### Biaxial strain in the (0001) plane and the in-plane stress of Mg3Zn2CdO6 (P3m1)

The question addressed here is at which biaxial strain in the (0001) plane the in-plane stress of Mg3Zn2CdO6 (P3m1) comes to -3.579 GPa, allowing a deviation of 0.300 GPa. Calculations with PBE, run in VASP, are used to answer it. Runs can be carried out at -2, -1, +1 and +2 % and at no other settings.

The initial run is made at +1 % and gives 1.629 GPa.

The result up to here was too high. Given that more stretching needs more tensile stress, the appropriate next setting was -2 %, and it gave -3.725 GPa. That result lies close enough to the target of -3.579 GPa, and no further runs were needed.